SnS2 (CdI2 type): which biaxial strain in the (0001) plane gives an elastic constant C11 of 123.19 GPa, to within 0.80 GPa? Calculations with PBE+D3(BJ) in Quantum ESPRESSO should answer this. Possible settings for the runs: -1, -0.5, 0, +0.5 and +1 % only.

At 0 % the result is 126.96 GPa.
That is above the target. With only one point the direction is unclear, so a second run at +1 %, giving 119.16 GPa.
A straight line through the last two runs reaches the target at about +0.48 %. Nearest available setting is +0.5 %, which gives 122.85 GPa.
That meets the target of 123.19 GPa within tolerance. No further runs needed.